At which biaxial strain in the (0001) plane does the minimum direct gap of TiAsCl (P3m1) reach 0.691 eV, within 0.010 eV? This question is answered by calculations with LDA in CP2K. Calculations can be carried out only at the following settings: -1, -0.5, 0, +0.5 and +1 %.

We begin at 0 % and obtain 0.833 eV. This lies above the target. A second run at -0.5 % is needed to establish the direction, and it gives 0.765 eV. A straight line through the last two runs reaches the target at about -1.04 %. The nearest available setting is -1 %, which gives 0.696 eV. With this value the target of 0.691 eV is met within the tolerance, and the search is finished.

The runs described in this section are listed below in chronological order.

```
strain (%)  minimum direct gap (eV)
0                             0.833
-0.5                          0.765
-1                            0.696
```